The pressure is varied until the maximum zone-centre phonon frequency without LO shift of ZrTiS4 (P-3m1) lies within 0.4 cm⁻¹ of 359.0 cm⁻¹. The maximum zone-centre phonon frequency without LO shift is obtained with optB88-vdW in SIESTA. Only the settings 0, 0.5, 1, 1.5 and 2 GPa are available for calculation.

At 1.5 GPa, the first run yields 365.0 cm⁻¹.

Too high a value results. A second run at 1 GPa is made to find the direction and gives 362.7 cm⁻¹.

Drawing a straight line through the last two runs gives about 0.20 GPa. At 0 GPa, the nearest available setting, the result is 359.1 cm⁻¹.

This result matches the target of 359.0 cm⁻¹ within the tolerance. The search ends here, after three runs.